**Biaxial strain in the (0001) plane needed for the target minimum direct gap of Na2TaNbO6 (R3)**

This report tracks a search for the biaxial strain in the (0001) plane that brings the minimum direct gap of Na2TaNbO6 (R3) to 4.53 eV within 0.01 eV, using HSE06@PBE in GPAW 26.7.0. The crystal structures were relaxed beforehand with r2SCAN. Calculations can be run at -1, 0, +1 and +2 % and at no other settings.

The first result, at 0 %, is 4.70 eV.

The value is too high, but a single run cannot tell which way to move. At +2 % we get 4.53 eV.

This is close enough to the target, and the search ends after two runs.